We look for the strain along [11-20] under uniaxial stress that brings the density of HgSnN2 (R3m) to 8.838 g/cm³, within 0.005 g/cm³, using PBEsol calculations in VASP 6.6.1. We can compute the crystal only at -2.4, -1.2, 0, +1.2 and +2.4 %.

The first run, at 0 %, gives 8.873 g/cm³.

The current value is too high. It is known that stretching a crystal usually lowers its density, so the search shifts to +1.2 % and finds 8.853 g/cm³.

A linear estimate places the target around +2.1 %. We take the nearest setting, +2.4 %, and obtain 8.838 g/cm³.

The value of 8.838 g/cm³ at +2.4 % meets the target, so we stop here, after three runs.